I am searching for the biaxial strain in the (100) plane that brings the strain normal to the plane of AlCuSe2 (I-42d) to -1.1 %, within 0.2 %. Each run is an r2SCAN calculation in the unnamed plane-wave code. Runs are possible at -2, -1, +1 and +2 % and at no other setting.

At -2 % the result is 2.4 %.

The current value is too high, and a crystal that is stretched in a plane usually gets thinner across it. That points me to +1 %, which came out at -1.2 %. This is within tolerance, so the search ends after two runs.